The goal here is to find, among 11 crystals of space group Pmm2 that contain oxygen, a crystal with a band gap of 1.52 eV, within 0.10 eV. Each candidate is calculated separately with revTPSS in VASP 6.6.1. For the structure relaxation, PBEsol was used, which is not the method behind the values shown here. Here are the candidates with their mean atomic mass, which is known in advance.

| candidate | mean atomic mass (u) |
|---|---|
| Ca2TiRuO6 | 32.5 |
| NaLuHf2O6 | 65.1 |
| GeSn3O8 | 46.4 |
| K2NbBiO6 | 47.6 |
| ZrHfTi2O8 | 41.1 |
| V2O5 | 26.0 |
| ZrNb2MoO8 | 41.7 |
| Sr2ZrSnO6 | 48.1 |
| Ca2NbBiO6 | 47.8 |
| Ba3Ti2SnO9 | 51.4 |
| SrHf2PbO6 | 74.8 |

The choice of candidate is guided by earlier results for crystals of space group Pmm2 that contain oxygen, in which a higher mean atomic mass mostly came with a larger band gap. For Ca2TiRuO6, the first candidate, the calculated band gap is 0.00 eV. Since the result is below the target, we look for a higher mean atomic mass. Ca2NbBiO6, at 47.8 u, gives 1.51 eV. That is close enough to 1.52 eV, and the search among the crystals is complete.